**Finding a crystal with a chosen minimum direct gap among crystals that contain indium**

We want to find, among 9 crystals that contain indium, a crystal with a minimum direct gap of 2.393 eV, allowing 0.070 eV either way. The minimum direct gap is calculated one candidate after another with LDA in VASP 6.6.1. We start from what earlier calculations have already established, namely the formation energy of each candidate, given in the table that follows.

```
candidate             formation energy (eV/atom)
AlGa6InAs6P2 (Cm)                          -0.33
TaInGe2O6 (Fm-3m)                          -1.75
YInCdO4 (R3m)                              -2.30
YInF6 (P4/mmm)                             -3.47
AlIn6P7 (I-4m2)                            -0.27
GaInSeS (P-6m2)                            -0.54
MgGaInO4 (R3m)                             -2.38
Zn2AlInO5 (P6_3/mmc)                       -2.25
InGaZnO4 (R3m)                             -2.00
```

Earlier results for crystals that contain indium show that formation energy and minimum direct gap mostly move in opposite directions, so that a higher formation energy tends to go with a smaller value of minimum direct gap. We use this to guide the choice among the candidates.

The search opens with InGaZnO4, whose minimum direct gap is 1.295 eV.

That falls short, so we pick a candidate with a lower formation energy, namely MgGaInO4 (-2.38 eV/atom), which yields 2.397 eV.

We have therefore found the crystal we were looking for, after two runs in total.